We want to find the biaxial strain in the (0001) plane at which TiTe2 (CdI2 type) has a Fermi velocity of 4.30 ×10⁵ m/s, give or take 0.02 ×10⁵ m/s. To do so, we run calculations with rev-vdW-DF2 in VASP. The calculations can only be carried out at a fixed set of settings, namely -2.4, -1.6, -0.8 and 0 %.

A first calculation at 0 % yields 4.14 ×10⁵ m/s. The first run already used a setting at one end of the available range, and its result came out too low. That leaves only settings on one side to try, so the next run uses -0.8 %. It gives 4.29 ×10⁵ m/s. This result is within the tolerance, which brings the search to an end.